Using VASP 6.6.1 and LDA, the formation energy of 11 crystals of space group R-3m that contain nitrogen is calculated candidate by candidate until one reaches −1.963 eV/atom within 0.040 eV/atom. The mean nearest-neighbour distance of each candidate is known from earlier calculations and is listed in the table below.

| candidate | mean nearest-neighbour distance (Å) |
|---|---|
| Ti2CN | 2.1094 |
| Hf2CN | 2.2588 |
| Zr6TiN7 | 2.2350 |
| Nb4AlN5 | 2.1261 |
| LaHfN2 | 2.3177 |
| Sc3In2N5 | 2.2368 |
| ScBN2 | 1.9560 |
| GaAlN2 | 2.0398 |
| Zr5CN4 | 2.2704 |
| Zr2CN | 2.2944 |
| Y2ScAlN4 | 2.2407 |

Since earlier results for crystals of space group R-3m that contain nitrogen show that a larger mean nearest-neighbour distance mostly comes with a lower formation energy, the mean nearest-neighbour distance serves as a guide.

Starting with Zr2CN, the calculation gives a formation energy of −1.600 eV/atom. To bring the value down, LaHfN2 is calculated (mean nearest-neighbour distance 2.3177 Å, larger): −1.984 eV/atom. That result matches the target of −1.963 eV/atom, and the search stops after two runs.